Using GPAW 26.7.0 with RPBE+D3, the longitudinal speed of sound is calculated for candidates from 8 crystals of two elements, one at a time, until one reaches 6.033 km/s within 0.080 km/s.

Each candidate's mean atomic mass is known beforehand and is given in the table below.

```
candidate           mean atomic mass (u)
GaAs (zinc blende)                  72.3
GaN (zinc blende)                   41.9
GaSb (zinc blende)                  95.7
InP (wurtzite)                      72.9
AlAs (zinc blende)                  51.0
GaP (zinc blende)                   50.3
CdTe (wurtzite)                    120.0
AlSb (zinc blende)                  74.4
```

The choice is guided by earlier results for crystals of two elements, in which a higher mean atomic mass usually accompanies a lower longitudinal speed of sound. A first calculation, for GaAs, returns 4.863 km/s. With the value below the target, a candidate with a lower mean atomic mass is needed, and GaP (50.3 u) gives 6.087 km/s. This meets the target of 6.033 km/s to within tolerance, and the search among the crystals ends.